**Which of the films that contain gallium has the wanted ionisation energy**

Task: pick out, from 14 films that contain gallium, one with an ionisation energy of 6.65 eV (within 0.06 eV). The ionisation energy comes from PBE runs in SIESTA, one crystal per run. The structures were relaxed beforehand with PBEsol. Each candidate's band gap is already known from earlier work. Here they are.

| candidate | crystal structure | film | band gap (eV) |
|---|---|---|---|
| Sc2GaN3(10-10) | P-3m1 | 10.8 Å | 1.1 |
| MgScGaO4(11-20) | R3m | 4.9 Å | 3.2 |
| GaInN2(010) | Pmc2_1 | 17.5 Å | 0.6 |
| AlGaIn2As4(010) | Cm | 8.3 Å | 1.2 |
| GaAs(10-10) | wurtzite | 10.4 Å | 1.1 |
| AlGa2N3(110) | – | 10 Å, Al at the surface | 1.9 |
| GaInAs2(11-20) | R3m | 4.2 Å | 1.7 |
| Ga3InAs4(010) | Cm | 10.2 Å | 1.2 |
| GaInS2(100) | Pmn2_1 | 7.6 Å | 1.1 |
| AlGaO3(0001) | R-3 | 17.7 Å | 3.9 |
| Ga2S3(010) | Cc | 6.4 Å | 2.1 |
| GaIn2Sb3(11-20) | P3m1 | 9.0 Å | 0.8 |
| Sc2GaInO6(10-10) | P-3m1 | 5.8 Å | 1.4 |
| AlGa4Sb5(11-20) | R3m | 8.7 Å | 0.7 |

Earlier work on films that contain gallium helps here. In those crystals, the ionisation energy mostly rises as the band gap rises. So we pick candidates accordingly.

GaInAs2(11-20) comes first. Its ionisation energy is 5.11 eV. This is below the target. Next comes AlGaO3(0001), whose band gap is larger: 3.9 eV. It gives 6.62 eV. That matches 6.65 eV. The search ends after two runs.